### Target minimum direct gap: a search among crystals of space group Imm2

Candidates: 11 crystals of space group Imm2. Wanted: a minimum direct gap of 0.99 eV, tolerance 0.09 eV. The minimum direct gap is computed candidate by candidate with r2SCAN in VASP. The input structures had been relaxed with PBEsol first.

Known mean atomic mass of each candidate:

```
candidate,mean atomic mass (u)
LuScInN3,62.8
ZrAl2PbO6,44.8
Rb2TiBr2Cl4,57.8
K2TiBr2Cl4,47.5
Cd3Se2S,87.9
Sn2SeS3,68.8
BaCaTi2O6,36.9
Cs2TiBr2Cl4,68.4
AlIn2Sb2As,95.8
AlGa2P2N,40.4
SnPb2TeSe2,136.4
```

For crystals of space group Imm2, earlier results link mean atomic mass and minimum direct gap. A higher mean atomic mass mostly means a smaller minimum direct gap. The next candidate is chosen on that basis.

1. Starting candidate: K2TiBr2Cl4, with 1.80 eV.
2. Too high. So the next pick has a higher mean atomic mass. Sn2SeS3, with 68.8 u, gives 0.95 eV.

This crystal fits. The search is complete after two runs.